Goal: find the biaxial strain in the (100) plane at which the maximum zone-centre phonon frequency without LO shift of Ga3AlAs4 (Pmm2) reaches 368.1 cm⁻¹, within 1.0 cm⁻¹. Calculations with PBEsol in VASP. The grid of settings is fixed at -2, -1, 0, +1 and +2 %, so every run has to use one of these.

Run 1: 0 %, result 362.6 cm⁻¹. Result too low, direction unknown. At +2 %: 350.7 cm⁻¹. A straight line through the last two runs reaches the target near -0.9 %. Nearest available setting -1 % gives 368.4 cm⁻¹. Close enough to the target of 368.1 cm⁻¹. Search finished.